Goal: find the biaxial strain in the (110) plane at which Ti2N (rutile) has a minimum optical phonon frequency of 85.74 cm⁻¹, give or take 1.00 cm⁻¹. Method: MACE-MPA-0 in MACE. The settings we could run are -3, -2, -1 and 0 %. Nothing in between was computed.

Starting at 0 % gives 99.24 cm⁻¹. The value from the first run is too high, and that run used the end setting of the range. So the only settings worth trying are on the opposite side. With -1 % the result is 94.12 cm⁻¹. Drawing a straight line through the last two results puts the target near -2.6 %. I ran the nearest setting, -3 %, and got 73.47 cm⁻¹. A linear estimate gives about -1.8 %. The closest available setting is -2 %, with 86.43 cm⁻¹. That is within the tolerance, so the search stops here.